At which pressure does NbN (NiAs type) reach a mean nearest-neighbour distance of 2.1776 Å, to within 0.0010 Å? This is settled by PBEsol calculations run in the unnamed code. Of all possible settings, only 0, 4, 8 and 12 GPa can be used in a run.

At 0 GPa, the first calculation returns 2.1939 Å. Because pressure usually brings the atoms closer together, a value that is too high means stepping toward 4 GPa. Result: 2.1856 Å.

A straight line through the last two runs reaches the target near 7.9 GPa. The nearest available setting is 8 GPa, which gives 2.1776 Å. That is within tolerance, so the search stops here.